## Selecting among crystals of space group C2/m by their formation energies

Which of 15 crystals of space group C2/m reaches a formation energy of -2.64 eV/atom within 0.08 eV/atom? I address this with PBEsol calculations in the unnamed plane-wave code, one candidate after another. From earlier calculations, I have the following values of mean nearest-neighbour distance for the candidates.

```json
[
  {"candidate": "YAlN2", "mean nearest-neighbour distance (Å)": 2.046},
  {"candidate": "Mn2NiS4", "mean nearest-neighbour distance (Å)": 2.243},
  {"candidate": "MgAl5", "mean nearest-neighbour distance (Å)": 2.843},
  {"candidate": "In2Te", "mean nearest-neighbour distance (Å)": 3.044},
  {"candidate": "Zn2SeS", "mean nearest-neighbour distance (Å)": 2.509},
  {"candidate": "CoNi2Rh", "mean nearest-neighbour distance (Å)": 2.484},
  {"candidate": "Mg2V2O7", "mean nearest-neighbour distance (Å)": 1.776},
  {"candidate": "PdPt4", "mean nearest-neighbour distance (Å)": 2.744},
  {"candidate": "NaBiO3", "mean nearest-neighbour distance (Å)": 2.172},
  {"candidate": "Mg2TaN3", "mean nearest-neighbour distance (Å)": 2.125},
  {"candidate": "Y6AlInN8", "mean nearest-neighbour distance (Å)": 2.325},
  {"candidate": "Tl2BiSbTe4", "mean nearest-neighbour distance (Å)": 3.143},
  {"candidate": "Y3Sc4N7", "mean nearest-neighbour distance (Å)": 2.254},
  {"candidate": "Sc3InN4", "mean nearest-neighbour distance (Å)": 2.217},
  {"candidate": "RbAuBr3", "mean nearest-neighbour distance (Å)": 2.665}
]
```

Earlier results for crystals of space group C2/m show that those with a larger mean nearest-neighbour distance mostly have a higher formation energy. I use this trend to guide the choice of the next candidate.

I start with YAlN2, whose formation energy comes out as -1.29 eV/atom. The value lies above the target, so I select Mg2V2O7, with a smaller mean nearest-neighbour distance of 1.776 Å. I find -2.59 eV/atom. This crystal matches the target of -2.64 eV/atom within the tolerance, so it is the one I was looking for. The search took two runs.